**Share of Hg replaced by Cd as a means of fixing the density of ZnHgS2 (Cm)**

For ZnHgS2 (Cm), the share of Hg replaced by Cd is sought that gives a density of 5.292 g/cm³, with a tolerance of 0.070 g/cm³. All runs use PBE in SIESTA. The available settings are limited to 0, 33.3, 66.7 and 100 %, and each run uses one of these.

An initial run at 0 % returns 5.808 g/cm³. The first run used an end setting of the range and its result was too high, so only settings on one side remain. The next is 66.7 %, which gives 4.823 g/cm³.

A straight line through the last two runs reaches the target at about 35 %. The nearest available setting is 33.3 %, which gives 5.319 g/cm³. This is within the tolerance, and the search ends.